# Picking a crystal from point defects in crystals that contain sulfur by its maximum gap near the Fermi level

Which of 10 point defects in crystals that contain sulfur has a maximum gap near the Fermi level of 2.0 eV, within 0.1 eV? To find out, the maximum gap near the Fermi level is calculated with HSE06+D3(BJ) in the unnamed plane-wave code, one candidate at a time.

For every candidate, the distance to the site's neighbours is known from previous calculations, as the following table shows.

| candidate | crystal structure | defect | mean distance to neighbours (Å) |
|---|---|---|---|
| HfS3 | P2_1/m | Sb-doped, cell of 32 atoms | 2.842 |
| HfS2 | CdI2 type | Se-doped, cell of 27 atoms | 2.647 |
| SnS2 | R-3m | Ir-doped, cell of 36 atoms | 2.370 |
| GeS2 | P4_2/nmc | Se-doped, cell of 24 atoms | 2.340 |
| S | P3_221 | Li-doped, cell of 27 atoms | 2.502 |
| Zn2In2S5 | R3m | Cd-doped, cell of 36 atoms | 2.490 |
| SiS2 | P2_1/c | 12.5% In | 2.464 |
| NbS3 | P-1 | Ta-doped, cell of 32 atoms | 2.518 |
| Hf2PtS6 | P-3m1 | I-doped, cell of 36 atoms | 2.888 |
| TiS2 | CdI2 type | Se-doped, cell of 27 atoms | 2.517 |

In earlier calculations on point defects in crystals that contain sulfur, a larger distance to the site's neighbours has mostly been accompanied by a smaller maximum gap near the Fermi level, which gives the search a sensible direction.

To start with, Li-doped S is calculated and gives 1.3 eV. The value lies below the target. A smaller distance to the site's neighbours is needed, and Ir-doped SnS2, with 2.370 Å, gives 1.4 eV. Being too low, the result points towards a smaller distance to the site's neighbours, so Se-doped GeS2 is tried next. Its distance to the site's neighbours is 2.340 Å, and it yields 2.0 eV. This result is close enough to the target of 2.0 eV, which makes this crystal the one sought.